Our target is a band gap of 1.1 eV, within 0.2 eV, among 11 crystals that contain tin. Candidates are calculated one at a time with HSE03 in VASP 6.6.1. Structural relaxation was carried out separately, with r2SCAN, ahead of these calculations.

For guidance we list the known mean atomic mass of each candidate:

| candidate | mean atomic mass (u) |
|---|---|
| ZrWSn2S8 (C2/m) | 64 |
| Sr2ZrSnO6 (I4/m) | 48 |
| KSnI3 (cubic perovskite) | 108 |
| NaLaHfSnO6 (I-4) | 56 |
| ZnSnSb2 (I-42d) | 107 |
| BaSrHfSnO6 (P4/mmm) | 62 |
| K2SnI6 (P4/mnc) | 106 |
| ZrHfSn2S8 (C2/m) | 64 |
| Nb6AlSn (Pm-3) | 88 |
| PtSnS4 (P2/m) | 74 |
| SrMgZrSnO6 (I-4) | 42 |

For crystals that contain tin, earlier results indicate that the band gap is mostly smaller where the mean atomic mass is higher. We rely on this when choosing candidates.

For PtSnS4, the first candidate, we obtain 0.3 eV. The result falls short of the target, which points to a lower mean atomic mass. We therefore take ZrHfSn2S8 (64 u) and obtain 1.0 eV. This meets the target of 1.1 eV within the tolerance, so the search ends with this crystal.